This search goes through 10 films that contain aluminium, one at a time, until one shows an ionisation energy of 5.91 eV within 0.10 eV. Method: LDA in GPAW. Relaxation was done separately, with PBE, ahead of these calculations.

Known band gap of the candidates, taken from earlier calculations:

\begin{tabular}{lrrr}
\hline
candidate & crystal structure & film & band gap (eV) \\
\hline
Al3Ga2As5(100) & Imm2 & 6.1 Å & 0.317 \\
RbAlF4(100) & P4/mbm & 10.4 Å & 5.645 \\
Al2CS(11-20) & R3m & 13.8 Å & 0.806 \\
AlInS3(10-10) & R-3 & 5.5 Å & 1.594 \\
AlGa4P5(010) & Imm2 & 9.7 Å & 0.960 \\
Al2O3(11-20) & R-3 & 7.3 Å & 3.422 \\
AlGaInAs3(11-20) & P3m1 & 6.3 Å & 0.448 \\
AlIn2AsP2(11-20) & P3m1 & 6.2 Å & 0.642 \\
AlP(110) & zinc blende & 9.7 Å & 0.971 \\
AlGaSbAs(11-20) & R3m & 10.6 Å & 0.531 \\
\hline
\end{tabular}

Earlier results for films that contain aluminium show that those with a larger band gap mostly have a higher ionisation energy. This guides the choice.

The search begins with AlIn2AsP2(11-20), whose ionisation energy is 5.52 eV. That is below the target, so the next candidate should have a larger band gap: AlInS3(10-10), whose band gap is 1.594 eV. It gives 6.55 eV. A linear estimate from the last two results points to a band gap near 1.002 eV. The closest remaining candidate is AlP(110), at 0.971 eV, which gives 5.87 eV. This is the crystal sought, and the search ends.